The target is a band gap of 1.224 eV, within 0.050 eV. There are 9 crystals of three elements to choose from. Candidates are calculated one by one, using PBEsol+D3(BJ)-ATM in the unnamed code. No calculation is needed for the mean atomic mass. It is known for every candidate, as listed.

| candidate | structure | mean atomic mass (u) |
|---|---|---|
| GeSiC2 | P-6m2 | 31 |
| GaInS2 | P-6m2 | 62 |
| GaInTe2 | P-6m2 | 110 |
| GaInSe2 | P-6m2 | 86 |
| BaTiO3 | Amm2 | 47 |
| InAgSe2 | I-42d | 95 |
| Ga3AsP2 | P3m1 | 58 |
| TaMo3S8 | P-6m2 | 60 |
| CaMg2Bi2 | P-3m1 | 101 |

The choice is guided by earlier results. In crystals of three elements, the mean atomic mass and the band gap mostly move in opposite directions. A higher mean atomic mass points to a smaller band gap.

1. First comes GaInTe2. Its result is 0.000 eV.
2. The value is too low. The next crystal, TaMo3S8, has a lower mean atomic mass: 60 u. It gives 0.000 eV.
3. That is too low. So the next crystal should have a lower mean atomic mass. The choice is GeSiC2, with a mean atomic mass of 31 u. It gives 1.205 eV.

The value lies within the tolerance. The crystal we wanted has been found.